**Choice of the biaxial strain in the (001) plane for a wanted strain normal to the plane in MgSe (zinc blende)**

The task is set for MgSe (zinc blende). At which biaxial strain in the (001) plane does its strain normal to the plane come to -4.353 %, within 0.400 %? Calculations with PBEsol in VASP are used to answer this. Available settings: -3, -1.5, +1.5 and +3 %. No other settings can be run.

At -1.5 %, a first value of 2.089 % is obtained.

+1.5 % is chosen next. The reason is that the current value is too high and a crystal that is stretched in a plane usually gets thinner across it. The run at +1.5 % gives -2.227 %.

By a linear estimate, about +3.0 % is needed. This is rounded to +3 %. There, -4.622 % is obtained.

The target of -4.353 % is therefore reached within the tolerance. The search stops here.